The question was what share of O replaced by Se brings the gap between filled and empty levels of GeO2 (P3_121) to 2.429 eV, give or take 0.040 eV. I searched for the answer with r2SCAN in the unnamed plane-wave code. The settings available to me are 0, 2.08, 4.17 and 16.67 %, and nothing in between.

My first run, at 16.67 %, gave 2.315 eV. The value from my first run was too low, and that run had used the last setting available in that direction. That left one side only, so I tried 2.08 % and got 2.578 eV.

The last two runs, joined by a straight line, point to about 10.3 %. I went with 4.17 %, the closest I could do, which gave 2.519 eV. I ended without a setting that works. 4.17 % and 16.67 % are adjacent settings whose results bracket 2.429 eV, yet both miss the tolerance. 4.17 % comes closest at 2.519 eV, and interpolating linearly puts the target near 9.7 %.

Here is the full list of runs, in the order I ran them.

```
share replaced (%)  gap between filled and empty levels (eV)
16.67                                                  2.315
2.08                                                   2.578
4.17                                                   2.519
```